Adjusting share of Tc replaced by Co to reach a target volume per atom in Tc (hcp)

Using PBE in VASP, runs on Tc (hcp) are made at several values of share of Tc replaced by Co until the volume per atom comes to 11.586 Å³, within 0.200 Å³. The accessible settings are limited to 0, 25, 50, 75 and 100 %, and the answer is therefore confined to these values.

A first calculation was made at 25 %. It gave 13.421 Å³. The value exceeds the target, and one run alone does not indicate the direction. A second run at 50 % gave 12.377 Å³. A linear estimate from the last two results places the target near 69 %. The run at 75 %, the closest setting available, gave 11.527 Å³. The target is thus met within the tolerance, and the search concludes.